Using GPAW 26.7.0 with rSCAN, we calculate the mean nearest-neighbour distance of 11 crystals that contain scandium one at a time until one comes within 0.040 Å of 2.634 Å.

The mean atomic mass is already known for each candidate and is listed below.

| candidate | structure | mean atomic mass (u) |
|---|---|---|
| LiScF4 | R-3m | 21 |
| ScGa3N4 | Pm-3m | 39 |
| ScBN2 | R3m | 21 |
| ScC | rock salt | 28 |
| BaCaScTaO6 | F-43m | 50 |
| ScRu | CsCl type | 73 |
| ScTaO4 | P-4m2 | 48 |
| ScAl | Fd-3m | 36 |
| Ca2ScTaO6 | Fm-3m | 40 |
| Sc6In2O | Fm-3m | 57 |
| ScBi | rock salt | 127 |

The choice is guided by earlier results for crystals that contain scandium: those whose mean atomic mass is higher mostly have a mean nearest-neighbour distance that is larger. Starting with ScTaO4, the calculation gives 2.008 Å. With the result below the target, we try ScBi, whose mean atomic mass of 127 u is higher. Its result is 3.008 Å. Too high, so a lower mean atomic mass is called for. The next choice is ScRu, at 73 u, and it yields 2.765 Å. With the result above the target, we try Sc6In2O, whose mean atomic mass of 57 u is lower. Its result is 2.426 Å. Taken together, the results and the rule behind the search suggest that the wanted crystal has a mean atomic mass somewhere between 57 u and 73 u. Among the candidates not yet tried, there is none in that range, and so the search closes without a match. Of everything computed, ScRu's 2.765 Å came nearest.